The question was which of 9 crystals of three elements had a density of states near the Fermi level of 0.57 states/eV per atom, within 0.01 states/eV per atom. The density of states near the Fermi level was calculated for one candidate at a time with optB86b-vdW in VASP 6.6.1. All crystals were taken in structures that had already been relaxed with r2SCAN+rVV10. Below, the already known mean atomic mass is listed for every candidate.

| candidate | mean atomic mass (u) |
|---|---|
| ZrTaTe4 (P2/m) | 130 |
| Zr2TaS6 (C2/m) | 62 |
| PtWS4 (P2/m) | 85 |
| TaPtTe4 (P2/m) | 148 |
| Ti2TaSe6 (C2/m) | 83 |
| TaSnTe4 (P2/m) | 135 |
| TaPt2S6 (C2/m) | 85 |
| GeSb2S4 (R-3m) | 63 |
| TaMoTe4 (P2/m) | 131 |

The search was guided by a trend seen earlier for crystals of three elements: where the mean atomic mass was higher, the density of states near the Fermi level was mostly higher as well. For the first candidate, GeSb2S4, the result was 0.38 states/eV per atom. The value lay below the target, so TaMoTe4, with a higher mean atomic mass (131 u), followed. It gave 0.57 states/eV per atom. The search ended with TaMoTe4, whose result of 0.57 states/eV per atom met the target of 0.57 states/eV per atom. In total, two runs were made.